Which biaxial strain in the (001) plane gives the wanted band gap for Ga3AsP2 (Cc)

This search looks for the biaxial strain in the (001) plane that gives Ga3AsP2 (Cc) a band gap of 1.78 eV. The tolerance is 0.02 eV. Each run uses HSE06@PBE in GPAW 26.7.0. The structures used here come from an earlier relaxation with PBEsol. Only -3, -2, -1 and 0 % can be used. Other settings are not available for runs.

First run: at 0 %, the value is 2.12 eV. Run one sat at the edge of the available settings. It came out too high. The remaining candidates all lie on one side. Next is -1 %. Its value is 2.08 eV. The last step went the right way. It did not go far enough. The next run is at -2 %. It gives 1.95 eV. A linear estimate from the last two runs points to about -3.3 %. The closest setting that can be used is -3 %. The result there is 1.79 eV. That is close enough to 1.78 eV. No further runs are needed.